Here I try to find, out of 8 crystals of space group Pm that contain tellurium, one whose minimum direct gap is 0.75 eV within 0.09 eV. Each candidate is calculated separately with r2SCAN in VASP. The crystal structures had been relaxed with PBEsol before these calculations.

The mean atomic mass of each candidate is already known and is listed below.

| candidate | mean atomic mass (u) |
|---|---|
| Cd6Te3Se2S | 104 |
| Sr2TeSeO6 | 48 |
| ScSbTe2S | 91 |
| SbAsTe2S | 97 |
| Pb2TeSeO6 | 72 |
| Ca2TeSeO6 | 38 |
| Hg2Pb2TeSe3 | 148 |
| Cd3HgTe4 | 131 |

My choice was guided by earlier results for crystals of space group Pm that contain tellurium. In these, a higher mean atomic mass mostly comes with a smaller minimum direct gap.

The first candidate is Cd6Te3Se2S, with a minimum direct gap of 0.94 eV. To bring the value down, I pick Cd3HgTe4, with a higher mean atomic mass (131 u), and get 0.77 eV. With this result, the search is complete. This is the crystal I was after.